Searching crystals that contain ruthenium for a target formation energy

This search goes through 9 crystals that contain ruthenium looking for a formation energy of -0.480 eV/atom within 0.090 eV/atom. The formation energy of each candidate comes from a separate PBE calculation in Quantum ESPRESSO 7.5. To guide the choice, here is the known mean atomic mass of each candidate.

| candidate | structure | mean atomic mass (u) |
|---|---|---|
| ScPdRu | Imma | 84 |
| Sr2LaRuO6 | R-3 | 51 |
| RuRe | P-3m1 | 144 |
| Co2Ru3 | P-3m1 | 84 |
| BaSrRu2O6 | P4/mmm | 52 |
| IrRu2 | I4/mcm | 131 |
| CoRu4 | R-3m | 93 |
| SrRuSO2 | P4/mmm | 51 |
| BaSrRuPbO6 | I-4 | 63 |

Among crystals that contain ruthenium, a higher mean atomic mass has mostly gone with a higher formation energy in earlier results, and the search uses this to choose candidates. To begin, we calculate SrRuSO2 and obtain -1.282 eV/atom. Since we fell short, the next choice is ScPdRu, with a higher mean atomic mass of 84 u. Its result is -0.459 eV/atom. Since the value is within the tolerance, this is the crystal the search was meant to find.